## Choice of biaxial strain in the (0001) plane for a required effective hole mass in Mg4Zn3O7 (R-3m)

For Mg4Zn3O7 (R-3m), which biaxial strain in the (0001) plane gives an effective hole mass of 1.359 mₑ within 0.003 mₑ? Calculations with PBE in the unnamed plane-wave code answer this. The run grid is fixed at -1.2, 0, +1.2 and +2.4 %. Points between these settings cannot be run.

Run 1 at +1.2 % gives 1.352 mₑ. Too low, and one point cannot show the trend. Second run at -1.2 %: 1.253 mₑ. The change made it worse. We reverse and run at +2.4 %. It gives 1.359 mₑ. This falls within the tolerance, and the search is done.

Run log, in chronological order:

| strain (%) | hole mass (mₑ) |
|---|---|
| 1.2 | 1.352 |
| -1.2 | 1.253 |
| 2.4 | 1.359 |